The aim is to find the thickness of a film with (100) faces at which MnAlGe (P4/nmm) has a net spin moment per atom of 0.869 μB, to within 0.005 μB. Calculations were performed with LDA using CP2K 2026.2. The geometries used here were obtained from an earlier relaxation with PBEsol. Calculations are available only at the following settings: 3.8, 5.8, 7.7 and 9.6 Å.

Starting at 9.6 Å, the value obtained is 0.798 μB. A value that is too low at the outermost setting leaves only one direction open. This was the outcome of the first run, and the search continued with 7.7 Å, which gave 0.854 μB. Moving further in the same direction, the next run is made at 3.8 Å. It gives 1.052 μB. The target lies between the results at 3.8 Å and 7.7 Å, so the next run is made at 5.8 Å, between them. It gives 0.866 μB. The result is close enough to 0.869 μB, so no further runs are needed. The search took four runs.